**Finding the pressure that gives ScAl2InO6 (P-3m1) a chosen maximum zone-centre phonon frequency without LO shift**

For ScAl2InO6 (P-3m1), the aim is a maximum zone-centre phonon frequency without LO shift of 797.7 cm⁻¹, within 3.0 cm⁻¹. The pressure is varied, and each setting is calculated with PBEsol in VASP 6.6.1. Calculations are available only at 0, 3, 6 and 9 GPa.

A first run at 6 GPa gives 807.2 cm⁻¹. The target lies below this value. A second run at 0 GPa is needed to see which way the value moves. It returns 774.1 cm⁻¹.

A linear estimate from the last two results points to about 4.3 GPa. The closest setting that can be used is 3 GPa. It yields 790.8 cm⁻¹. The settings 3 GPa and 6 GPa are neighbours, and their results enclose the target of 797.7 cm⁻¹. Both fall outside the tolerance. Of the two, 3 GPa is closer, with 790.8 cm⁻¹. The target would be reached at about 4.3 GPa on a straight line between them.